### Looking through crystals that contain strontium for a given elastic constant C11

Which of 8 crystals that contain strontium has an elastic constant C11 of 124.72 GPa, within 10.00 GPa? We calculate the elastic constant C11 for one candidate at a time with LDA in Quantum ESPRESSO. From earlier calculations, the formation energy of each candidate is already known, and the table below lists these values.

```
candidate	formation energy (eV/atom)
LiSrH3 (cubic perovskite)	-0.688
SrO (rock salt)	-3.108
Sr2CaF6 (P-3m1)	-4.191
SrTiO3 (cubic perovskite)	-3.579
BaSrTi2O6 (Fm-3m)	-3.541
SrS (rock salt)	-2.331
SrIn2H2 (P-3m1)	-0.415
SrSe (rock salt)	-2.125
```

Earlier results for crystals that contain strontium show that those with a higher formation energy mostly have a lower elastic constant C11, and we use this to guide the choice.

1. For the first candidate, Sr2CaF6, the calculation gives 139.21 GPa.
2. That is too high, so next comes a crystal with a higher formation energy: SrTiO3, whose formation energy is -3.579 eV/atom. It gives 387.20 GPa.
3. With SrTiO3, the result went away from the target, contrary to the rule of thumb. Clearly the formation energy is not the whole story, but we continue. To bring the result down, we choose LiSrH3, whose formation energy is higher at -0.688 eV/atom. The calculation gives 126.21 GPa.

This crystal meets the target of 124.72 GPa within the tolerance, which ends the search after three runs.